Finding the biaxial strain in the (0001) plane that gives MgCdSn2O6 (R3) a target density

The aim is to find the biaxial strain in the (0001) plane at which MgCdSn2O6 (R3) has a density of 6.065 g/cm³ (tolerance 0.010 g/cm³). Calculations were run with MACE-MPA-0 in MACE 0.3.16. The available settings are limited to 0, +1, +2 and +3 %.

Run 1 is at 0 % and gives 6.241 g/cm³.

It is known that stretching a crystal usually lowers its density. As the value at this point was too high, +2 % was chosen next and returned 6.095 g/cm³.

That moved towards the target without reaching it. Going further, to +3 %, yields 6.022 g/cm³.

Between the neighbouring settings +2 % and +3 % the result passes through 6.065 g/cm³, but no available setting lands within the tolerance. The best is +2 %, which gave 6.095 g/cm³. By linear interpolation the target would be reached at about +2.4 %.